# Determination of the biaxial strain in the (100) plane that yields a target band gap in SiGeSn2O8 (Pmmm)

Calculations with PBE in VASP 6.6.1 are used to find the biaxial strain in the (100) plane at which the band gap of SiGeSn2O8 (Pmmm) is 0.81 eV, within 0.01 eV. Calculations can be carried out only at -1, 0, +1 and +2 %.

A first calculation at 0 % gives 0.94 eV.

The value exceeds the target. Since one run does not indicate the direction of change, a second calculation is made at +1 %. It gives 0.86 eV.

Linear estimation from the last two results places the target near +1.6 %. The closest setting available is +2 %, where the value is 0.81 eV.

Since this is within the tolerance, the search terminates here, having required three runs.